**A wanted minimum direct gap among crystals that contain calcium**

Target: a minimum direct gap of 2.557 eV, tolerance 0.200 eV, among 14 crystals that contain calcium. The calculations use PBE in Elk 10.4.9 and treat one candidate at a time. These calculations use structures relaxed earlier with PBEsol.

The following list shows the mean atomic mass, known for all candidates.

| candidate | structure | mean atomic mass (u) |
|---|---|---|
| CaHfSnPbO6 | F-43m | 64.0 |
| Ca3PCl3 | Pm-3m | 36.8 |
| CaLiGaP2 | I-4m2 | 35.7 |
| CaF2 | rutile | 26.0 |
| CaF2 | P4/mmm | 26.0 |
| CaClF | P4/nmm | 31.5 |
| BaCaF4 | R-3m | 42.2 |
| CaZrSnPbO6 | F-43m | 55.3 |
| Ca4SbBr2N | I-4m2 | 57.0 |
| CaO | rock salt | 28.0 |
| CaTe | rock salt | 83.8 |
| Ca2NCl | R-3m | 32.4 |
| CaZn2As2 | P-3m1 | 64.1 |
| CaZrO3 | cubic perovskite | 35.9 |

Earlier results on crystals that contain calcium guide the selection. Where the mean atomic mass is higher, the minimum direct gap is mostly smaller.

For BaCaF4, the first candidate, the calculation gives 6.850 eV.

That is too high, so the next candidate has a higher mean atomic mass: CaTe, at 83.8 u. It gives 2.566 eV.

That is within the tolerance, so this crystal is the one sought. The search stops here.